At which pressure does the lattice parameter a of Cu2AgSn (R3m) come to 4.408 Å, within 0.004 Å? Calculations with PBEsol in VASP 6.6.1 answer this. Runs are available only at the following settings: 0, 2, 4 and 8 GPa.

The first run, at 0 GPa, gives 4.431 Å. At this point the value is too high. We know that pressure usually shortens the lattice parameters. Following that, the next choice is 2 GPa, and the result is 4.408 Å. So the answer is 2 GPa, which gives 4.408 Å. It took two runs to get there.